# Matching a target ionisation energy among sheets that contain chlorine

The search covers 10 sheets that contain chlorine. The goal is an ionisation energy of 6.6 eV, within 0.1 eV. Each candidate is calculated in turn with HSE06 in VASP 6.6.1. The geometries come from an earlier relaxation with PBE.

For each candidate, the band gap is already known from earlier calculations. The values follow.

| candidate | band gap (eV) |
|---|---|
| CaCdCl4 | 5.500 |
| CuCl | 3.312 |
| ScCl3 | 5.509 |
| AuCl | 3.449 |
| ZnHgCl4 | 3.798 |
| LiAlCl4 | 6.011 |
| LiGaCl4 | 4.782 |
| MnCl2 | 4.753 |
| LiInCl4 | 4.889 |
| Cu2Te4BrCl | 1.813 |

Earlier results for sheets that contain chlorine show that a larger band gap mostly goes with a higher ionisation energy. This guides the choice among the candidates.

1. The search starts with Cu2Te4BrCl. The result is 6.0 eV.
2. The result is below the target, so a crystal with a larger band gap comes next. This is AuCl, with 3.449 eV. Its result is 6.6 eV.

This crystal meets the target of 6.6 eV. The search stops here.